At which biaxial strain in its plane does the film height of PtS2 (single layer) reach 2.382 Å, within 0.008 Å? Calculations with PET-OMAD-S in UPET answer this. The choice is limited to 0, +1, +2 and +4 %, since runs are possible only there.

A first run at 0 % yields 2.426 Å. At the first setting, which lies at one end of those available, the value is too high. It follows that the next candidate is +1 %. This run gives 2.382 Å. That is close enough to 2.382 Å. The search needed two runs in all.